# Finding the biaxial strain in the (0001) plane that gives CdHgC2O6 (R-3) the wanted mean nearest-neighbour distance

The question here is what biaxial strain in the (0001) plane brings the mean nearest-neighbour distance of CdHgC2O6 (R-3) to 1.5283 Å, to within 0.0007 Å. Calculations with PBE in VASP 6.6.1 answer it. For this check, the available settings are 0, +1.5, +3 and +4.5 %, so the answer has to come from one of those.

The first calculation, at 0 %, gives 1.5149 Å. Stretching a crystal usually moves its atoms apart. Given that the value is too low, +1.5 % is the sensible next setting, and it gives 1.5189 Å. The last two runs, joined by a straight line, hit the target at roughly +5.0 %. +4.5 % is the nearest setting I can use, and it gives 1.5283 Å. This one is inside the tolerance, and the search ends with three runs.